EuGeN2 (P3m1): the strain along [1-100] under uniaxial stress at which a target volume per atom is reached

Sought is the strain along [1-100] under uniaxial stress at which EuGeN2 (P3m1) has a volume per atom of 15.340 Å³ (within 0.010 Å³). Calculations with PBEsol in VASP are used for this. Runs may be carried out at -1.2, 0, +1.2 and +2.4 %, and at no other settings.

The first run is made at +2.4 %, and 15.458 Å³ is obtained. It is known that stretching a crystal usually gives it more volume. With the current value too high, the search was therefore moved to +1.2 %, which gave 15.412 Å³.

A straight line through the last two runs reaches the target at about -0.7 %. The nearest available setting, -1.2 %, gives 15.307 Å³. The linear estimate from the last two runs is about -0.4 %. At 0 %, the closest setting available, 15.361 Å³ is obtained. A setting that meets the tolerance was not found. The results at -1.2 % and 0 %, which are neighbours among the available settings, lie on either side of 15.340 Å³, and the one at 0 % is closest, with 15.361 Å³. By linear interpolation, 15.340 Å³ would be reached at about -0.5 %.